Screening of films with (11-20) faces for a target surface energy

Which of 10 films with (11-20) faces has a surface energy of 0.56 J/m², within 0.05 J/m², is determined by calculating the surface energy for one candidate at a time with PET-MAD-S 1.6 in UPET.

Earlier calculations give the mean nearest-neighbour distance of every candidate, as listed in the following table.

```
candidate         crystal structure    film  mean nearest-neighbour distance (Å)
ZnGeAs2(11-20)                  R3m   6.0 Å                               2.3914
K2PtC2(11-20)                 P-3m1   7.8 Å                               2.0324
Si7C(11-20)                    P3m1   7.3 Å                               2.1391
MgZn4SeS4(11-20)                R3m   3.9 Å                               2.2624
InBP2(11-20)                    R3m   3.6 Å                               2.0402
HfTaN2(11-20)                 P-6m2   4.5 Å                               2.0615
MoGeO2(11-20)                  R-3m   5.6 Å                               2.0294
MgCdTe2(11-20)                 P3m1  11.4 Å                               2.7684
SiC2(11-20)                   P-3m1   5.8 Å                               1.5698
MgGeN2(11-20)                  P3m1   4.8 Å                               1.8442
```

A trend is known from earlier results for films with (11-20) faces: a larger mean nearest-neighbour distance mostly goes with a lower surface energy. It is applied here to guide the choice.

1. A value of 0.24 J/m² is calculated for the first candidate, InBP2(11-20).
2. With the result too low, MgGeN2(11-20) is calculated next, as its mean nearest-neighbour distance of 1.8442 Å is smaller. The value obtained is 1.45 J/m².
3. A straight-line estimate through the last two results gives a mean nearest-neighbour distance of about 1.9884 Å. The nearest remaining candidate, MoGeO2(11-20) at 2.0294 Å, yields 1.02 J/m².
4. As the last value lies above the target, K2PtC2(11-20), with a larger mean nearest-neighbour distance of 2.0324 Å, follows. It yields 0.47 J/m².

In total, four runs were made. According to the results and the rule of the search, the mean nearest-neighbour distance of the wanted crystal should lie between 2.0294 Å and 2.0324 Å. Since no untried candidate has a value in that range, the search is stopped. The nearest result was that of K2PtC2(11-20), 0.47 J/m².